Searching crystals of space group P312 for a wanted volume per atom

The task here is to pick out, from 11 crystals of space group P312, one with a volume per atom of 15.00 Å³ to within 0.50 Å³. The volume per atom is calculated one crystal after another, using PBE in GPAW 26.7.0. The candidates, with their mean atomic mass, which is known already:

| candidate | mean atomic mass (u) |
|---|---|
| PbSbPO6 | 50.66 |
| SrLiAlF6 | 26.17 |
| SrNbAsO6 | 39.05 |
| Cd2BiAsS6 | 70.11 |
| LiZnAlF6 | 23.70 |
| MoSnPbO6 | 57.54 |
| LaTiTaO6 | 51.52 |
| LaTiBiO6 | 54.64 |
| SrMoGeO6 | 39.13 |
| NaCaLaI6 | 107.04 |
| MoGePbO6 | 52.42 |

For crystals of space group P312, previous results show the volume per atom is mostly larger where the mean atomic mass is higher. We use this to pick the next candidate. The first run is for NaCaLaI6: 43.57 Å³. The result is above the target, so the next candidate should have a lower mean atomic mass. SrNbAsO6 has 39.05 u and comes out at 13.96 Å³. A linear estimate from the two most recent results suggests a mean atomic mass of approximately 41.44 u. The nearest remaining candidate is SrMoGeO6, with 39.13 u, which yields 13.80 Å³. Against the rule of thumb, SrMoGeO6 moved away from the target. Mean atomic mass is a guide, not the whole story. With the value below the target, LaTiTaO6 is chosen for its higher mean atomic mass of 51.52 u. It yields 13.81 Å³. That's too low, so next is a crystal with a higher mean atomic mass: LaTiBiO6, at 54.64 u. It gives 14.67 Å³. That is the one. Finished after five runs.